### Steering the transverse strain of Si4GeC3 (P-43m) with the strain along [111] under uniaxial stress

The transverse strain of Si4GeC3 (P-43m) should come to 0.31 %, within 0.03 %. The question is which strain along [111] under uniaxial stress achieves this, and r2SCAN calculations in VASP settle it. The calculations could be run only at -2, -1, +1 and +2 %.

The search begins at +1 %, which gives −0.15 %. The result is too low. Basic physics says that a crystal that is stretched in one direction usually shrinks across it. This makes −1 % the sensible next setting. It returns 0.16 %. A linear estimate from the last two runs puts the target near −2.0 %. We run at −2 %, the nearest setting. The result is 0.32 %. This result is close enough to the target of 0.31 %. The search is over after three runs.